We have 12 crystals that contain selenium, and we want the one whose minimum direct gap comes to 0.58 eV, give or take 0.08 eV. Each candidate gets its own r2SCAN calculation in VASP. The geometry of each crystal comes from an earlier relaxation with PBEsol.

To guide the choice we have the mean atomic mass for all candidates, as listed here.

```
candidate     structure  mean atomic mass (u)
Cd3SeS2            P31m                  80.1
TlBiTeSe            R3m                 155.0
Cd2HgSeS2          P3m1                  94.8
Pb4SeS3            R-3m                 125.5
Sr2TeSeO6            Pm                  47.8
CaIn2Se4           Aem2                  83.7
MgAlGa3CdSe8        R3m                  71.8
WSeO6              P4mm                  44.9
SbSe2              C2/c                  93.2
MgZn3Se2S2         Amm2                  55.3
OsSbSe           P2_1/c                 130.3
Pb6Te3Se2S         C2/m                 151.3
```

Earlier results for crystals that contain selenium show that those with a higher mean atomic mass mostly have a smaller minimum direct gap, and we use this to guide the choice.

Starting with Cd3SeS2, the minimum direct gap is 1.43 eV. Too high. Pb4SeS3, whose mean atomic mass is 125.5 u, is higher in mean atomic mass and gives 0.55 eV. That matches the target of 0.58 eV, and we can stop after two runs.